### A crystal with a target transverse speed of sound among crystals that contain indium

I wanted to find, among 12 crystals that contain indium, one with a transverse speed of sound of 3.438 km/s give or take 0.080 km/s. Each candidate was calculated in turn with SevenNet-l3i5 in SevenNet. Here is the mean nearest-neighbour distance for each candidate, taken from earlier calculations:

<table>
<tr><th>candidate</th><th>structure</th><th>mean nearest-neighbour distance (Å)</th></tr>
<tr><td>Na3InO2</td><td>Pmmm</td><td>2.28</td></tr>
<tr><td>Nb6InSn</td><td>Pm-3</td><td>2.71</td></tr>
<tr><td>Ca2In2O5</td><td>Pmm2</td><td>2.10</td></tr>
<tr><td>Ga4In2SbAs4P</td><td>Pm</td><td>2.50</td></tr>
<tr><td>ScZn4InO7</td><td>P6_3/mmc</td><td>2.01</td></tr>
<tr><td>Ba2NbInO6</td><td>P4/mmm</td><td>2.22</td></tr>
<tr><td>In2CO</td><td>R-3m</td><td>2.38</td></tr>
<tr><td>Y4In3Cu</td><td>Im-3m</td><td>3.22</td></tr>
<tr><td>Sc2GaInO6</td><td>P-6m2</td><td>2.05</td></tr>
<tr><td>Sc2GaInN4</td><td>Cmmm</td><td>2.22</td></tr>
<tr><td>Y2Sc3InN6</td><td>P3m1</td><td>2.33</td></tr>
<tr><td>AlIn4P5</td><td>R3m</td><td>2.51</td></tr>
</table>

For crystals that contain indium, earlier results show that those with a larger mean nearest-neighbour distance mostly have a lower transverse speed of sound, so I used that to guide the choice.

First I calculated Ga4In2SbAs4P and got 2.310 km/s.

That is too low. The next candidate has a smaller mean nearest-neighbour distance. It is Sc2GaInO6, at 2.05 Å, and it gives 3.494 km/s.

So this crystal is the answer, after two runs.